At what biaxial strain in the (0001) plane does Y2Se2S (P-6m2) reach a volume per atom of 30.41 Å³, within 0.10 Å³? I addressed this with a series of SCAN calculations in GPAW. Calculations can be carried out only at the following settings: -1, 0, +1 and +2 %.

My first run used 0 % and gave a value of 29.61 Å³. It is known that stretching a crystal usually gives it more volume. As my value so far was too low, I moved to +2 %, where the calculation gave 30.71 Å³. The last two runs, joined by a straight line, point to about +1.5 %. At +1 %, the closest available setting, I obtained 30.16 Å³. No available setting reached the target. The neighbouring settings +1 % and +2 % gave results on either side of 30.41 Å³, but neither fell within the tolerance. The closer of the two was +1 %, with 30.16 Å³, and a linear interpolation between them places the target at about +1.5 %.

All runs described above are collected below in the order in which they were made.

| strain (%) | volume per atom (Å³) |
|---|---|
| 0 | 29.61 |
| 2 | 30.71 |
| 1 | 30.16 |